### Finding the right strain along [0001] under uniaxial stress for a target effective electron mass in BaTiO3 (R3m)

At which strain along [0001] under uniaxial stress does the effective electron mass of BaTiO3 (R3m) come to 1.28 mₑ, within 0.02 mₑ? I tried to answer this with PW91 calculations in VASP. The atomic positions and cells had been relaxed with PBEsol before I ran these calculations. Only the following settings could be computed: -1.5, 0, +1.5 and +3 %.

The first calculation, at -1.5 %, comes out at 0.89 mₑ. Because I had started at an extreme setting and fallen short, there was only one direction left to go. I moved to +1.5 % and obtained 1.10 mₑ.

The linear estimate from the last two runs is about +4.1 %. The nearest setting I can use is +3 %, which gives 1.28 mₑ. That is close enough to the target of 1.28 mₑ, so the search ends after three runs.